I looked for a crystal among 12 crystals that contain lithium whose formation energy is -2.09 eV/atom to within 0.08 eV/atom, computing one at a time with PBE in the unnamed plane-wave code.

Each candidate's volume per atom, from earlier calculations:

| candidate | volume per atom (Å³) |
|---|---|
| Li4CuAgAs2 (R3m) | 14.67 |
| LiNb2HO6 (R3) | 9.98 |
| Li2TaVO6 (R3) | 10.31 |
| LiZrNbAu (Pmm2) | 17.99 |
| LiSn2BiO6 (P4/mmm) | 13.45 |
| Cs2LiPb3I9 (P-3m1) | 51.98 |
| LiZrNbAg (Pmm2) | 18.30 |
| LiHf4CuS8 (F-43m) | 20.34 |
| Na2LiAgO2 (C2/c) | 15.29 |
| NaLiSc2Te4 (P4/mmm) | 26.59 |
| Li2Zn2GaSb (Pm) | 18.62 |
| Li2NbSbO6 (R-3) | 10.81 |

Earlier results for crystals that contain lithium show that a larger volume per atom mostly goes with a higher formation energy, which guides the choice here. I started with LiZrNbAg. Its formation energy comes out as 0.19 eV/atom. Since the value is too high, the next candidate is LiNb2HO6, whose volume per atom is smaller (9.98 Å³). Result: -2.16 eV/atom. It matches -2.09 eV/atom, which ends the search after two runs.